The question is at which biaxial strain in the (001) plane the in-plane stress of NbPS4 (I-4) reaches 0.25 GPa, within 0.03 GPa. I answered it with PBE calculations in SIESTA 5.4.2. The only settings I can do runs at are -2, -1, +1 and +2 %.

I started at -1 % and got -0.13 GPa.

At this point the value is too low. Since more stretching needs more tensile stress, I moved to +1 %, which gave 0.10 GPa.

Fitting a straight line to the last two points puts the target near +2.3 %, so I ran the closest available setting, +2 %, and got 0.24 GPa.

That is within the tolerance, so I stopped there.